Exercise: choosing among crystals of space group Cm that contain sulfur by formation energy

Task: search 13 crystals of space group Cm that contain sulfur for a formation energy of −0.788 eV/atom within 0.070 eV/atom, running SevenNet-l3i5 in SevenNet for one candidate at a time.

Start from volume per atom, known for each candidate from earlier calculations.

```
candidate	volume per atom (Å³)
BaPb3S2O10	17.28
Zn2SeS	21.98
Zr2Si2SO7	12.94
Ge2TeS	25.03
In2Ge2Te4S	30.30
HfTi3S8	20.75
Zn4Te2SeS	25.55
Cd4TeSeS2	29.47
Hg4TeSeS2	30.28
HfSnSO3	14.82
Hf5SN5O	13.15
Zn4TeSeS2	23.41
Zn2Cd2SeS3	24.05
```

Earlier results for crystals of space group Cm that contain sulfur show that a larger volume per atom mostly goes with a higher formation energy. This guides the choice.

Candidate 1 is Zn4Te2SeS, which gives −0.589 eV/atom.

Too high, so the next pick has a smaller volume per atom: Zn2Cd2SeS3, 24.05 Å³, giving −0.688 eV/atom.

Linear estimate from the last two results: a volume per atom of about 22.53 Å³. The closest remaining candidate is Zn2SeS, at 21.98 Å³. It gives −0.750 eV/atom.

This is the crystal sought, found after three runs.